The question is which of these 12 single layers has an electron affinity of 5.83 eV, within 0.09 eV. The electron affinity is calculated with LDA in SIESTA, one candidate at a time. These runs start from structures that had already been relaxed with PBE+D3(BJ). The band gap of each candidate is already known from earlier calculations:

| candidate | band gap (eV) |
|---|---|
| Ga3Te2Se | 1.6 |
| SiGe2P3 | 1.7 |
| MoSe2 | 1.6 |
| Sc2Te2Se | 0.6 |
| Bi2Se3 | 0.9 |
| WMoO4 | 1.1 |
| PbO | 2.3 |
| Hf2TiSnS8 | 0.5 |
| Pd3P2S8 | 1.8 |
| ZrSnSe3S | 0.7 |
| MnBi2Te4 | 0.6 |
| HfSn2Se6 | 0.2 |

Earlier results for single layers show that those with a larger band gap mostly have a smaller electron affinity. That guides the choice of the next candidate. I started with MnBi2Te4 and got an electron affinity of 4.21 eV. The last result lies below the target. Going to a smaller band gap, the choice is HfSn2Se6 with 0.2 eV, giving 5.86 eV. That result is within the tolerance of the target, so this is the crystal the search was after.